Target: a maximum zone-centre phonon frequency without LO shift of 400.56 cm⁻¹ ± 2.00 cm⁻¹ for VAlFe2 (Heusler). The setting varied is strain along [001] under uniaxial stress, and each run is a PBEsol calculation in the unnamed code. The available settings are limited to -4.5, -3, -1.5 and 0 %.

A first calculation at 0 % returns 389.23 cm⁻¹. An undershoot at the very first run, which used the outermost setting, leaves a single direction open. Moving one step in that direction, to -1.5 %, gives 400.84 cm⁻¹. As this is close enough to the target of 400.56 cm⁻¹, no further runs were needed. An interpolation between the calculated points places exactly 400.56 cm⁻¹ at about -1.46 %.